Using r2SCAN+D3(BJ) in VASP, candidates from 11 crystals that contain gallium are calculated one after the other until one has a mean nearest-neighbour distance within 0.04 Å of 1.79 Å.

For guidance, the table gives the known mean atomic mass of every candidate.

```
candidate     structure  mean atomic mass (u)
Ga3InS4              Cm                 56.53
GaAuTeSe            R3m                118.32
Ga2CuSiO6         P-6m2                 32.71
GaAuSeS              Cm                 94.43
GaB5P2N4           Amm2                 20.15
AlGaInSb3          P3m1                 96.13
Ga2TeS2          I4_1md                 66.23
GaSb        zinc blende                 95.74
GaInSe2             R3m                 85.62
AlGaIn2Sb4         P3m1                101.67
GaInSe2          P4/mmm                 85.62
```

Earlier results for crystals that contain gallium show that those with a higher mean atomic mass mostly have a larger mean nearest-neighbour distance. This guides the choice among the candidates. GaAuSeS is calculated first and gives 2.38 Å. Too high. Next is Ga3InS4, which has a lower mean atomic mass (56.53 u), giving 2.35 Å. The result lies above the target, so the search moves to a lower mean atomic mass. GaB5P2N4, at 20.15 u, gives 1.56 Å. The linear estimate from the last two results is a mean atomic mass of about 30.74 u. Of the crystals left, Ga2CuSiO6, at 32.71 u, is nearest, and it gives 1.80 Å. Found it. This crystal meets the tolerance after four runs.